### The lattice parameter c of InSe (R3m) as a function of share of In replaced by Ga

Using PET-OMat-S+D3(BJ) in UPET 0.3.1, we search for the share of In replaced by Ga that gives InSe (R3m) a lattice parameter c of 8.44 Å, within 0.02 Å. The settings available for the runs were 0, 25, 50, 75 and 100 %, and no others.

At 100 %, the first calculation gives 8.22 Å. Because the starting setting was already at the edge of the range, a result that is too low leaves the search with only one direction to move in. Trying 75 % next gives 8.32 Å. Drawing a straight line through the last two results, we expect the target at about 45 %. The nearest setting we can use is 50 %. It gives 8.43 Å. The result is within the tolerance, so the search is complete after three runs in total.